The aim is to find the strain along [100] under uniaxial stress at which the transverse strain of ZrVC2 (C2/m) reaches −0.25 %, within 0.05 %. Calculations with PBE in VASP are used to answer this. Calculations are available only at the settings -1.6, -0.8, +0.8 and +1.6 %.

The search begins at −0.8 %, where the result is 0.27 %. The value so far is too high. Since a crystal that is stretched in one direction usually shrinks across it, the next run used +1.6 %, which gave −0.45 %. A linear estimate from the last two results places the target near +0.93 %. The closest setting that can be used is +0.8 %, and it yields −0.23 %. The result falls within the tolerance, which ends the search after three runs.